The task is to find which of 12 crystals of three elements has a formation energy of -0.8632 eV/atom, to within 0.0800 eV/atom. Calculations with r2SCAN in GPAW 26.7.0 give the formation energy of one candidate at a time.

We already know the mean atomic mass of every candidate and list it below.

```
candidate	mean atomic mass (u)
ZrHf2C3 (P2/m)	81
Ta2Cu5Rh (Amm2)	98
Zr3HfO8 (Pmmm)	48
Si3Sn2C (P3m1)	56
Nb6AlSb (F4_132)	88
CaCuAs (I4_1md)	60
CrHO2 (Cmcm)	21
Ti5MoN6 (C2/m)	35
Cd2Sn3O8 (C2/m)	55
ScTlSe2 (R-3m)	102
Hg3Te2Se (I-4m2)	156
AlBN2 (R3m)	16
```

The choice follows a trend from earlier results for crystals of three elements: those with a higher mean atomic mass mostly have a higher formation energy. First in line is Nb6AlSb, with a calculated formation energy of -0.2910 eV/atom. That is too high, so the next candidate has a lower mean atomic mass: CaCuAs, at 60 u. It gives -0.8778 eV/atom. This crystal fits the target of -0.8632 eV/atom, and the search concludes after two runs in total.